This section identifies which of 10 films that contain magnesium has an electron affinity of 4.293 eV, within 0.090 eV. We calculated candidates one by one with PBEsol in Quantum ESPRESSO. We list below the band gap of each candidate. The values come from earlier calculations.

\begin{tabular}{lrrr}
\hline
candidate & crystal structure & film & band gap (eV) \\
\hline
MgS(001) & – & 10 Å, Mg at the surface & 2.90 \\
MgPb3S4(10-10) & R-3m & 3.5 Å & 0.18 \\
MgO(10-10) & wurtzite & 14.3 Å & 2.90 \\
Mg2Cd2HgS5(11-20) & R3m & 8.2 Å & 1.75 \\
MgZn4O5(100) & I-4 & 10.8 Å & 1.15 \\
MgSe(11-20) & wurtzite & 10.5 Å & 2.77 \\
MgSb2(010) & P2\_1/m & 8.1 Å & 0.25 \\
MgZnSe2(11-20) & R3m & 4.1 Å & 2.73 \\
MgHgO2(11-20) & P3m1 & 10.1 Å & 0.50 \\
Mg3Zn2O5(010) & Immm & 8.5 Å & 2.50 \\
\hline
\end{tabular}

The choice of candidates followed a trend from earlier results for films that contain magnesium. In these, the electron affinity mostly falls as the band gap rises.

Mg3Zn2O5(010) was calculated first. It gives 2.705 eV. To raise the result, we chose MgHgO2(11-20), whose band gap is smaller (0.50 eV). This gives 5.992 eV. The linear estimate for the band gap is 1.53 eV. Among those left, Mg2Cd2HgS5(11-20) is closest, at 1.75 eV. Its value is 4.253 eV. This is the crystal that was sought.